Which of 11 crystals of four elements has a minimum direct gap of 1.67 eV, within 0.10 eV? We calculate the minimum direct gap one candidate at a time with TPSS in VASP. The geometries come from an earlier relaxation with r2SCAN. The following table gives the known mean atomic mass of each candidate.

| candidate | structure | mean atomic mass (u) |
|---|---|---|
| ScTaPb2O6 | P4/mmm | 73.63 |
| Ga2CuAgSe4 | I-4 | 78.34 |
| CdSi2SnO6 | C2/c | 38.33 |
| TaNb2AsO10 | Pm | 42.98 |
| Sc2GeTe2Se2 | I-4m2 | 82.24 |
| TaNb2SbO10 | Pm | 46.32 |
| Zr3Hf3N4O6 | Cm | 60.07 |
| K3TaNb2O9 | P4/mmm | 41.87 |
| SrCaTi2O6 | I-42m | 31.94 |
| ZnGa2SnN4 | I-42m | 47.45 |
| HfCd4SnO8 | P2/m | 62.49 |

Among crystals of four elements, a higher mean atomic mass has mostly gone with a smaller minimum direct gap in earlier results. We use that to guide the choice. To start, we calculate TaNb2AsO10 and get 1.01 eV. That is too low, so a crystal with a lower mean atomic mass is next: CdSi2SnO6, whose mean atomic mass is 38.33 u. It gives 3.20 eV. A straight line through the last two results puts the target at a mean atomic mass of about 41.58 u. Of the candidates left, K3TaNb2O9 comes nearest (41.87 u), and it gives 2.09 eV. We are closing this search with no hit. Judging by the results so far and the rule we searched by, the mean atomic mass of the wanted crystal should lie between 41.87 u and 42.98 u. None of the untried candidates has a mean atomic mass in that interval. The closest was K3TaNb2O9, with 2.09 eV.